There are 11 films that contain indium to choose from. We look for one with an ionisation energy of 5.29 eV, within 0.03 eV, calculating one candidate at a time with WC in GPAW. The structures used here come from an earlier relaxation with PBE. The table below lists the band gap of each candidate, as known from earlier calculations.

| candidate | crystal structure | film | band gap (eV) |
|---|---|---|---|
| In2PN(11-20) | P3m1 | 3.9 Å | 1.7 |
| Ga3InAs4(010) | Cm | 10.4 Å | 0.9 |
| In2AsP(11-20) | P3m1 | 6.4 Å | 1.1 |
| Al2InSb2As(11-20) | P3m1 | 6.6 Å | 0.2 |
| InTe(100) | I4/mcm | 12.9 Å | 0.3 |
| InAs(110) | zinc blende | 10.9 Å | 0.5 |
| InSb(110) | zinc blende | 11.7 Å | 0.5 |
| Ga4InAs5(100) | Imm2 | 8.3 Å | 1.0 |
| GaInSbAs(11-20) | R3m | 8.8 Å | 0.8 |
| AlGaInP3(11-20) | P3m1 | 4.0 Å | 2.0 |
| In2CS(11-20) | R3m | 9.6 Å | 0.2 |

Earlier work on films that contain indium shows a common tendency. Those with the larger band gap mostly also have the higher ionisation energy. The next candidate is chosen with this in mind.

We begin with Ga4InAs5(100), which gives 4.99 eV. The value lies below the target. A larger band gap is called for, and In2AsP(11-20), at 1.1 eV, gives 5.29 eV. This lies within the tolerance. This crystal is the one that was sought.